# Identifying, among crystals that contain mercury, a crystal with a specified band gap

Which of 13 crystals that contain mercury has a band gap of 0.87 eV, to within 0.07 eV? To answer this, the band gap is calculated with PBE0 in PySCF for one candidate at a time. The crystal structures had been relaxed beforehand with PBE.

Known values of the mean atomic mass for all candidates are collected in the table below.

```
candidate  structure  mean atomic mass (u)
HgCdSe2        P-4m2                   118
Hg2SeS          P3m1                   128
Hg2TeSe        P-4m2                   152
Hg2TeSe         P3m1                   152
Hg4Te3Se       P-43m                   158
Cu2HgI4        P-42m                   119
ZnHgSe2          R3m                   106
ZnHgSe2         P3m1                   106
Li2HgI4        P-42m                   103
Cd2HgSeS2       P3m1                    95
ZnHgSe2       P6_3mc                   106
HgSe        wurtzite                   140
ZnHgSeS          R3m                    94
```

Among crystals that contain mercury, a higher mean atomic mass has in earlier results mostly gone together with a smaller band gap. The search draws on this tendency.

1. The first candidate is ZnHgSe2 (P3m1), for which the band gap comes out as 1.04 eV.
2. Being too high, this value points to a crystal with a higher mean atomic mass. HgCdSe2, with 118 u, is calculated next and gives 0.92 eV.

This crystal is therefore the one sought, and the search ends.